I looked for the biaxial strain in the (001) plane at which the minimum direct gap of CsLiH4SO5 (Cm) reaches 6.381 eV, within 0.020 eV, by calculating it with HSE06@PBE in GPAW. I took the geometries from a prior relaxation with PBE. Only -3, -1.5, 0, +1.5 and +3 % can be used as settings.

I started at 0 %, which gives 6.229 eV. This is below the target, and a single run does not show which way to go, so I made a second run at -1.5 %. It gives 6.342 eV. The last step went in the right direction but not far enough, so I continued to -3 %. It gives 6.388 eV. This falls within the tolerance, which ends the search after three runs. An interpolation between the runs places exactly 6.381 eV at about -2.77 %.